For C (diamond), the share of C replaced by Ge required to bring the mean nearest-neighbour distance to 2.24 Å, within 0.05 Å, was established by a series of PET-OMat-S calculations with UPET 0.3.1. No runs are possible at settings other than 0, 12.5, 50, 87.5 and 100 %.

A value of 2.50 Å resulted from the initial run at 100 %. The first run sat at the edge of the available settings and exceeded the target. The search therefore moved inward to 50 %, where the result was 1.99 Å. A linear estimate based on the last two results places the target near 75 %. The closest available setting is 87.5 %, at which 2.25 Å was obtained. The deviation from the target of 2.24 Å is smaller than the tolerance, and the search was stopped at this point.